Searching crystals of space group P3m1 for a given shear modulus

Here 11 crystals of space group P3m1 are searched for a shear modulus of 28.3 GPa, within 2.0 GPa. PET-OMat-S+D3(BJ) runs in UPET take them one after another.

For each candidate, earlier calculations have already given the mean nearest-neighbour distance:

| candidate | mean nearest-neighbour distance (Å) |
|---|---|
| AlInAsP | 2.472 |
| MgZnSe2 | 2.481 |
| PtSnS4 | 2.483 |
| Sc2Ga3InN6 | 2.184 |
| Mg3TeSeS | 2.550 |
| V2Sn2SeS7 | 2.477 |
| Si4Se7S | 2.415 |
| Al3GaTe2Se2 | 2.531 |
| Al2TeSe | 2.552 |
| CaMg2BiP | 2.737 |
| AlGaPN | 2.064 |

The choice rests on earlier results for crystals of space group P3m1. There, the shear modulus is mostly lower where the mean nearest-neighbour distance is larger.

1. Starting with Al2TeSe gives 12.5 GPa.
2. The last result is below the target, so the search moves to a smaller mean nearest-neighbour distance. AlInAsP, with 2.472 Å, gives 31.9 GPa.
3. A straight line through the last two results puts the target at a mean nearest-neighbour distance of about 2.487 Å. Closest among those left is PtSnS4 (2.483 Å), which gives 27.3 GPa.

The search ends here, after three runs. This crystal is the one sought.